Using UPET 0.3.1 with PET-OMat-S, we change the biaxial strain in the (010) plane for Mg2InAu (Pmm2) until its strain normal to the plane lies within 0.10 % of 1.69 %. The available settings are -2, -1, +1 and +2 %, and no others.

Starting point: −1 %, giving 0.77 %. The value so far is too low. Since a crystal that is stretched in a plane usually gets thinner across it, the next setting is −2 %, which gives 1.67 %. The target is met at −2 %, with 1.67 %, after two runs in total.